### Which strain along [100] under uniaxial stress gives La2ZrTiO7 (Cmc2_1) the wanted transverse strain

To find the strain along [100] under uniaxial stress at which La2ZrTiO7 (Cmc2_1) has a transverse strain of −0.64 % (within 0.07 %), I ran PBEsol calculations in VASP. Calculations can only be done at -2, -1, +1 and +2 %.

The first run, at +1 %, gives −0.25 %. So far the value is too high. The next setting follows from the fact that a crystal that is stretched in one direction usually shrinks across it, which points to +2 %. Its result is −0.60 %. With this result inside the tolerance, the search is complete after two runs.